For Cd2TeSe (R3m), the aim is a lattice parameter a of 7.710 Å within 0.020 Å, reached by varying the share of Te replaced by S. The runs use PET-OMAD-S in UPET. Runs can be carried out at 0, 33.3, 66.7 and 100 %, and at no other setting.

The first run, at 33.3 %, gives 7.561 Å. As the value falls short of the target and the direction of change is not yet known, a further run at 0 % is made. It yields 7.697 Å. This satisfies the tolerance, which concludes the search.